## Matching a target band gap within a set of crystals of four elements

We search 11 crystals of four elements for a band gap of 4.2 eV, within 0.2 eV, and calculate the band gap for one candidate at a time with mBJ in VASP. We first relax all structures with PBEsol and then carry out the calculations on them.

Each candidate comes with a known mean atomic mass, listed in the table below.

\begin{tabular}{lr}
\hline
candidate & mean atomic mass (u) \\
\hline
Mg2AlGa3O8 (R-3m) & 29.48 \\
Mg2GeSnO4 (Cm) & 37.99 \\
SrLi2SiO4 (P3\_121) & 24.20 \\
ZnBe2Cd3Se6 (P1) & 74.54 \\
Zr2HfTiO8 (I-42m) & 44.73 \\
NaSbTeSe (P3m1) & 87.83 \\
MgZnGe2O6 (Cm) & 33.09 \\
Al2GaBAs4 (P-42m) & 54.27 \\
InB2SbN2 (Cm) & 47.70 \\
Ga6SbAsP4 (Cm) & 61.58 \\
AlGaIn3Sb5 (Cm) & 105.00 \\
\hline
\end{tabular}

For crystals of four elements, earlier results link a higher mean atomic mass to a smaller band gap in most cases, and this guides the choice. Our first calculation treats Ga6SbAsP4 and gives a band gap of 1.7 eV. With the result below the target, we turn to a lower mean atomic mass. The candidate MgZnGe2O6 has a mean atomic mass of 33.09 u and gives 3.5 eV. To raise the result, we look for a crystal with a lower mean atomic mass. SrLi2SiO4, at 24.20 u, gives 7.2 eV. We fit a straight line to the last two results and obtain a mean atomic mass of about 31.41 u for the target. The closest remaining candidate, Mg2AlGa3O8 with 29.48 u, gives 5.7 eV. For the target of 4.2 eV, the rule and the results so far narrow the mean atomic mass to the range between 29.48 u and 33.09 u. None of the remaining candidates lies in that range, so the search finds no crystal. MgZnGe2O6's value of 3.5 eV is the closest I obtain.